**Matching a required band gap within crystals of space group Pnma**

The search covers 14 crystals of space group Pnma, and ends when a candidate with a band gap of 1.64 eV, within 0.05 eV, is found. Each PBE+D3(BJ) calculation is done in VASP 6.6.1. For reference, the table below lists the formation energy of every candidate from previous calculations.

| candidate | formation energy (eV/atom) |
|---|---|
| HgO | -0.333 |
| SbSI | -0.542 |
| BiSbS3 | -0.439 |
| BiF3 | -2.491 |
| BiSbSe3 | -0.326 |
| CuSbSe2 | -0.179 |
| Sb2SeS2 | -0.344 |
| CuSbS2 | -0.333 |
| InSeBr | -0.678 |
| ScSbSe3 | -0.960 |
| SbAsSe3 | -0.176 |
| P2Se3 | 0.023 |
| BiSeCl | -0.717 |
| MoTeSe | -0.375 |

Earlier results for crystals of space group Pnma show that those with a higher formation energy mostly have a smaller band gap, which guides the choice of candidate.

The search starts with SbAsSe3, which gives 0.41 eV.

The result falls short of the target, so a crystal with a lower formation energy is needed. BiSeCl, with -0.717 eV/atom, gives 1.66 eV.

The search ends with BiSeCl, whose value of 1.66 eV meets the target of 1.64 eV. In total, two runs were made.